We have 10 crystals of three elements and want one with a density of 5.8 g/cm³, within 0.2 g/cm³. The density is calculated for one candidate at a time, with MACE-MPA-0+D3(BJ) using MACE.

We start from the mean atomic mass, which is known for all candidates. It is listed here:

| candidate | mean atomic mass (u) |
|---|---|
| NbSbO4 (Pmn2_1) | 46 |
| ZrTi3S8 (Cmmm) | 41 |
| AlTlSb2 (P-4m2) | 119 |
| MgCO3 (R-3c) | 17 |
| NbCu3Se4 (P-43m) | 75 |
| HfTeSe (P2/m) | 128 |
| ZrHf2S6 (C2/m) | 71 |
| Ga4Sb3As (Cm) | 90 |
| HfSnO4 (P2_1/c) | 60 |
| Cd2P3I (C2/c) | 74 |

Since earlier results for crystals of three elements show that a higher mean atomic mass mostly goes with a higher density, we can use the mean atomic mass to guide the choice.

1. First we calculate ZrHf2S6 and obtain 5.4 g/cm³.
2. Below the target: a higher mean atomic mass is needed, and NbCu3Se4, at 75 u, gives 5.7 g/cm³.

This crystal therefore meets the target, and the search stops after two runs.